### Searching among crystals that contain niobium for a chosen shear modulus

Which of these 14 crystals that contain niobium has a shear modulus of 108.87 GPa, within 4.00 GPa? To find out, we calculate the shear modulus candidate by candidate, with PET-OMAD-S in UPET 0.3.1.

From earlier calculations, the volume per atom of each candidate is already known. The values are listed below.

```json
[
  {"candidate": "Nb3Ag", "structure": "Fm-3m", "volume per atom (Å³)": 17.270},
  {"candidate": "TaNbC2", "structure": "Pmm2", "volume per atom (Å³)": 11.321},
  {"candidate": "ZrNbCN", "structure": "P4mm", "volume per atom (Å³)": 11.499},
  {"candidate": "TaNbMoP3", "structure": "P-6", "volume per atom (Å³)": 15.006},
  {"candidate": "Ta5NbC3", "structure": "P31m", "volume per atom (Å³)": 13.629},
  {"candidate": "Hf2NbWGe8", "structure": "Pmmm", "volume per atom (Å³)": 16.356},
  {"candidate": "HfNbC2", "structure": "I4_1/amd", "volume per atom (Å³)": 11.565},
  {"candidate": "TaNb4CN4", "structure": "P-6m2", "volume per atom (Å³)": 10.784},
  {"candidate": "TaNbB2", "structure": "Amm2", "volume per atom (Å³)": 11.175},
  {"candidate": "Zr3Nb2N5", "structure": "R-3m", "volume per atom (Å³)": 11.245},
  {"candidate": "TaNbC2", "structure": "C2", "volume per atom (Å³)": 10.988},
  {"candidate": "NbB", "structure": "Cmcm", "volume per atom (Å³)": 11.236},
  {"candidate": "NbWSi2Ge2", "structure": "Cm", "volume per atom (Å³)": 14.640},
  {"candidate": "NbWSi4", "structure": "C2/m", "volume per atom (Å³)": 13.890}
]
```

Among crystals that contain niobium, a larger volume per atom has mostly gone together with a lower shear modulus in earlier results. This helps us decide which candidate to try next.

Our starting candidate is Hf2NbWGe8. Its shear modulus turns out to be 85.89 GPa.

That lies below the target, so we look for a smaller volume per atom. The choice is TaNbMoP3, whose volume per atom is 15.006 Å³, and the result is 110.40 GPa.

Since this falls within the tolerance, this crystal is the answer, found after two runs.